### Target band gap within a group of crystals that contain selenium

Among 13 crystals that contain selenium, which one has a band gap of 1.95 eV, within 0.02 eV? PBE0@PBE calculations in GPAW are run for one candidate at a time. Geometries were not relaxed here. They were taken from a relaxation with PBE+D3(BJ).

Candidates and their known mean atomic mass:

| candidate | structure | mean atomic mass (u) |
|---|---|---|
| GaInSeS | Cm | 73.9 |
| Zr2HfSe6 | P-31m | 92.8 |
| Y2Bi2Te3Se3 | Cm | 121.5 |
| WSe2 | P6_3/mmc | 113.9 |
| Ga4TeSe2S | P2/m | 74.6 |
| WSeS | P6_3mc | 98.3 |
| W2Se3S | P2/m | 106.1 |
| W4Se5S3 | Cm | 102.2 |
| BiSbTeSe2 | R3m | 123.3 |
| Al2Ga9InSe12 | P31m | 72.7 |
| Zr4Se3S5 | Cm | 63.5 |
| Hf3Se2S4 | Cm | 91.3 |
| Ga5In3Se8 | Cm | 82.8 |

For crystals that contain selenium, earlier results indicate that the band gap is mostly smaller where the mean atomic mass is higher. The search uses this to decide which candidate to try.

1. Run 1 is Zr2HfSe6. Its band gap comes out as 1.56 eV.
2. Below the target. A lower mean atomic mass is needed, so Zr4Se3S5 comes next, with 63.5 u. Its result is 1.94 eV.

This is the crystal searched for. The search ends.